# Setting biaxial strain in the (0001) plane to reach a given volume per atom in AlGa2As3 (P3m1)

AlGa2As3 (P3m1): vary biaxial strain in the (0001) plane until the volume per atom is 24.24 Å³ (tolerance 0.04 Å³). Calculated with PBE using VASP. Runs are available only at 0, +0.8, +1.6 and +2.4 %.

Start at 0 %. Result: 23.67 Å³.

+0.8 % was chosen next because stretching a crystal usually gives it more volume and the value so far is too low. It gives 23.96 Å³.

Estimate by straight line: +1.57 %. Next run at +1.6 %: 24.26 Å³.

That meets the tolerance. No further runs needed.

Summary of all runs above, oldest first:

```
strain (%),volume per atom (Å³)
0,23.67
0.8,23.96
1.6,24.26
```